The goal is to find the thickness of a film with (110) faces at which the ionisation energy for InP (zinc blende) comes to 5.165 eV, within 0.004 eV. I ran PBEsol calculations in VASP 6.6.1 at several settings. Runs are limited to 4.2, 10.4, 16.6 and 22.8 Å, and no other settings are available.

At 10.4 Å, the first calculation comes out at 5.180 eV. Too high. With only one point it isn't clear which way to move, so I tried 4.2 Å next and got 5.383 eV.

Since the step went the wrong way, I tried 16.6 Å on the other side instead, which gives 5.175 eV. Still not there, though the change went the right way. The next run, at 22.8 Å, gives 5.165 eV. Good enough, as it's inside the tolerance, and the search ends there.